Which of 10 crystals of three elements has a maximum zone-centre phonon frequency without LO shift of 177.80 cm⁻¹, within 20.00 cm⁻¹? Candidates are calculated one at a time with PBEsol in the unnamed plane-wave code. Volumes per atom for each candidate, from earlier calculations:

```
candidate          volume per atom (Å³)
SrCuP (P6_3/mmc)                  20.06
ZrHf3O8 (P-43m)                   10.86
InCuTe2 (I-42d)                   29.56
GePbP2 (I-42d)                    22.95
MgHgS2 (P3m1)                     23.94
Hf2TiO6 (Immm)                    10.18
Au3PS4 (I-42m)                    20.44
Al2CuAg (Heusler)                 14.60
AlGa3P4 (P3m1)                    20.20
SrTiO3 (R-3)                      13.00
```

For crystals of three elements, past results show a larger volume per atom usually together with a lower maximum zone-centre phonon frequency without LO shift. Candidates are picked accordingly.

1. For Au3PS4, the first candidate, the calculated maximum zone-centre phonon frequency without LO shift is 421.47 cm⁻¹.
2. Too high. Next is InCuTe2, which has a larger volume per atom (29.56 Å³), giving 180.13 cm⁻¹.

That matches the target within tolerance, and the search ends with this crystal.